The aim is to find the biaxial strain in the (001) plane at which the mean nearest-neighbour distance of ZrTi2N3 (Immm) reaches 2.1131 Å, to within 0.0009 Å. This is answered with PET-OMAD-S calculations in UPET. Runs may be carried out at -0.5, 0, +0.5 and +1 %, and at no other settings.

The first run, at 0 %, gives 2.1191 Å.

The value so far is too high. Since stretching a crystal usually moves its atoms apart, the next setting lies on the side this indicates, and −0.5 % gives 2.1126 Å.

That lies within tolerance of the target of 2.1131 Å, and the search stops after two runs.